## The share of Cs replaced by Rb at which Cs2PtCl6 (Fm-3m) attains a chosen lattice parameter a

Using VASP with r2SCAN, we looked for the share of Cs replaced by Rb at which Cs2PtCl6 (Fm-3m) attains a lattice parameter a of 10.323 Å, accepting results within 0.020 Å. Runs are available at 0, 25, 50, 75 and 100 % and at no other settings.

Our first calculation was done at 25 %. It yields 10.231 Å. That falls short of the target. To find out which way the setting should move, we ran a second calculation at 0 %, which gives 10.315 Å. This meets the target of 10.323 Å within the tolerance, which concludes the search.